I want to find which of 11 crystals that contain arsenic has a minimum direct gap of 1.565 eV, within 0.030 eV. I calculate the minimum direct gap for one candidate at a time with PBE in FLEUR MaX-R8.1. The structures are not relaxed at this level. I took them from a PBEsol relaxation done beforehand. Known beforehand for all candidates: the mean atomic mass, as follows.

```
candidate,mean atomic mass (u)
Sr2Zn3As2O2 (I4/mmm),61.5
CoAgAsCl (R3m),69.3
CaMg2BiAs (P3m1),74.5
Ga4AsP3 (P-43m),55.8
Na2SnAs2S6 (P-3),46.1
Al2SbAs (P-4m2),62.7
OsAs2 (Pnnm),113.4
Al2InSb2As (Imm2),81.2
MgZn2AsP (P3m1),52.2
Ga4As3P (P3m1),66.8
Al2GaAs2P (P3m1),50.8
```

From what I have seen before for crystals that contain arsenic, the minimum direct gap tends to fall as the mean atomic mass rises. I pick candidates on that basis. Starting with Ga4AsP3, I get a minimum direct gap of 1.277 eV. To bring the value up I chose Na2SnAs2S6, whose mean atomic mass of 46.1 u is lower. Its result is 1.562 eV. This is within tolerance, so the search ends here after two runs.